## Search among crystals of space group P3m1 for a given elastic constant C33

The target was an elastic constant C33 of 94.0 GPa, within 8.0 GPa, among 10 crystals of space group P3m1. Each candidate was calculated separately with MACE-MPA-0 in MACE.

Before the search, the mean nearest-neighbour distance of each candidate was known from earlier calculations. The values were these.

```json
[
  {"candidate": "In2SbP", "mean nearest-neighbour distance (Å)": 2.6477},
  {"candidate": "Al6As3P2N", "mean nearest-neighbour distance (Å)": 2.2982},
  {"candidate": "HfNb2SiC2", "mean nearest-neighbour distance (Å)": 2.3089},
  {"candidate": "Si3C13", "mean nearest-neighbour distance (Å)": 1.6460},
  {"candidate": "AlBPN", "mean nearest-neighbour distance (Å)": 1.7824},
  {"candidate": "AlB2Sb2P", "mean nearest-neighbour distance (Å)": 2.3032},
  {"candidate": "Co4PtRu2Si2Ge2", "mean nearest-neighbour distance (Å)": 2.3954},
  {"candidate": "AlGa3Sb3As", "mean nearest-neighbour distance (Å)": 2.6092},
  {"candidate": "Al5GaP3N3", "mean nearest-neighbour distance (Å)": 2.0464},
  {"candidate": "Hg3Te2Se", "mean nearest-neighbour distance (Å)": 2.8019}
]
```

Earlier results for crystals of space group P3m1 had shown that those with a larger mean nearest-neighbour distance mostly had a lower elastic constant C33. This guided the choice of candidates.

The first candidate, AlGa3Sb3As, gave an elastic constant C33 of 108.3 GPa. The value lay above the target. In2SbP, with a larger mean nearest-neighbour distance of 2.6477 Å, was calculated next and gave 95.8 GPa. This crystal was the one sought, and no further candidates were examined.